The pressure is varied until the density of GeSe (rock salt) equals 5.721 g/cm³ to within 0.009 g/cm³. Each run is a calculation with r2SCAN in the unnamed code. Calculations are available only at the following settings: 0, 0.5, 1 and 2 GPa.

Starting at 0 GPa, the value obtained is 5.676 g/cm³.

The present value is too low. As pressure raises the density, the appropriate next setting is 1 GPa. The calculation at this setting gives 5.763 g/cm³.

A linear estimate based on the last two results places the target near 0.52 GPa. The run is made at the closest available setting, 0.5 GPa, and yields 5.720 g/cm³.

The result matches the target within the tolerance, and the workflow stops after three runs.